The question for Al3As2P (P3m1) is this: at which biaxial strain in the (11-20) plane does its minimum direct gap come to 1.90 eV, within 0.01 eV? Calculations with PBE in PySCF 2.15.1 will tell us. The calculations, however, can be carried out only at 0, +0.5, +1 and +1.5 %, so any answer has to come from among these settings.

At +1.5 %, the first calculation gives a value of 1.79 eV.

The first run was made at one end of the range of settings, and its value came out too low. Only settings on one side of it are left to try, so we turn next to +0.5 %, which gives 1.94 eV.

A linear estimate from the last two runs places the target near +0.77 %. The nearest setting we can use is +1 %, and there the calculation gives 1.87 eV.

Between the neighbouring settings +0.5 % and +1 % the result passes through the target of 1.90 eV, but neither of them lands within the tolerance. The best we can offer is +1 %, at 1.87 eV. A straight line through the two results suggests that the target corresponds to roughly +0.79 %.